Our question: among 11 crystals of three elements, which one has a volume per atom of 20.76 Å³, to within 0.50 Å³? Each candidate is calculated separately with PBEsol in VASP. Here is the mean atomic mass of each candidate, known before the search begins.

| candidate | structure | mean atomic mass (u) |
|---|---|---|
| Cu4AgPt | Pm | 92.9 |
| CrAgTe2 | R3m | 103.8 |
| Ge3SnO8 | C2 | 38.7 |
| V3Ga3N8 | P-6 | 33.9 |
| LuRu3C | Pm-3m | 98.0 |
| AuPdSn2 | P-3m1 | 135.2 |
| Ti2Si3C5 | P3m1 | 24.0 |
| MgPd2Sn2 | P4/nmm | 94.9 |
| Al2PtIr | R-3m | 110.3 |
| ZnCuO2 | Pmmn | 40.2 |
| AlIn3Se4 | I-42m | 85.9 |

Among crystals of three elements, earlier results show that the volume per atom is mostly larger when the mean atomic mass is higher. This guides our choice of candidate.

Our first calculation is for Al2PtIr, with a result of 13.90 Å³.

To bring the value up toward the target, we try AuPdSn2, with a higher mean atomic mass of 135.2 u. The result is 20.86 Å³.

This is within the tolerance of the target, so this crystal is the one we were looking for.